# Adjusting the pressure to obtain the required volume per atom in Co3RuSi8 (R-3m)

For Co3RuSi8 (R-3m), the pressure is sought at which the volume per atom equals 12.84 Å³ within 0.03 Å³. The search uses PET-OMAD-S as implemented in UPET. Runs may be carried out at 0, 2.5, 5 and 7.5 GPa, and at no other settings.

A first calculation at 0 GPa returns 13.04 Å³. It is known that pressure lowers the volume per atom. With the present value too high, the search therefore moves to 2.5 GPa, which returns 12.86 Å³. This falls within tolerance, so the search is complete after two runs.